### Finding the strain along [001] under uniaxial stress at which MgZn4Te4Se (Imm2) reaches a set transverse strain

The question is at which strain along [001] under uniaxial stress the transverse strain of MgZn4Te4Se (Imm2) comes to -0.838 %, within 0.090 %. The runs use PBE in VASP. Calculations can be done at -2.4, -1.2, +1.2 and +2.4 % and at no other setting.

The search starts at +1.2 %. The result is -0.422 %. The value so far is too high. Since a crystal that is stretched in one direction usually shrinks across it, the next setting is +2.4 %. It gives -0.829 %. This lies within the tolerance. The search is complete after two runs.